At which pressure does the minimum direct gap of MgSn5O6 (Pm) reach 1.13 eV, within 0.02 eV? Calculations with r2SCAN+D3(BJ) in GPAW 26.7.0 answer this. Calculations can be done at 0, 2.5, 5 and 7.5 GPa and at no other setting.

Starting at 0 GPa, the result is 1.40 eV. A value that is too high at the outermost setting leaves a single direction open. The search therefore continues with 2.5 GPa and obtains 1.26 eV. The last two runs, joined by a straight line, point to about 4.8 GPa. At 5 GPa, the nearest setting available, the result is 1.16 eV. Since the last step fell short, the next run goes further, to 7.5 GPa, and gives 1.08 eV. The results for the adjacent settings 5 GPa and 7.5 GPa enclose 1.13 eV, yet each lies outside the tolerance. The closest result belongs to 5 GPa and amounts to 1.16 eV. Joining the two results by a straight line gives an estimate of about 5.9 GPa for the target.

The following table gives each of these runs in order of execution.

```
pressure (GPa)  minimum direct gap (eV)
0                                  1.40
2.5                                1.26
5                                  1.16
7.5                                1.08
```